## Search over biaxial strain in the (010) plane for a target volume per atom of Ni4Si3Ge (Pm)

Calculations with PBE in VASP are used to find the biaxial strain in the (010) plane at which the volume per atom of Ni4Si3Ge (Pm) comes to 12.479 Å³, within 0.010 Å³. Only the settings -2.25, -1.5, -0.75 and 0 % are available for the runs.

A first run was made at 0 %, giving 12.607 Å³.

With the value so far being too high, the search is moved towards -1.5 %, because stretching a crystal usually gives it more volume. This run gives 12.481 Å³.

The result lies within the tolerance of the target, and no further runs are made. In total, two runs were required.